We look for the biaxial strain in the (001) plane that brings the density of Co3Ni5B4 (Amm2) to 8.379 g/cm³ (tolerance 0.020 g/cm³), calculating with PBE in Quantum ESPRESSO 7.5. Runs are restricted to -3, -2, -1 and 0 %, and no other settings can be requested.

We start at 0 % and obtain 8.139 g/cm³.
So far the result is too low. It is known that stretching a crystal usually lowers its density, so -1 % is the next setting to try. It gives 8.234 g/cm³.
The change was in the right direction but too small. A run at -3 % yields 8.419 g/cm³.
Since -3 % and -1 % bracket the target, we try -2 %, between them, and get 8.328 g/cm³.
The closest result is 8.419 g/cm³ for -3 %, which is still outside the tolerance. Its neighbour setting gives a result on the other side of 8.379 g/cm³, so the target lies between -3 % and -2 %. A straight line through both results crosses the target at about -2.6 %.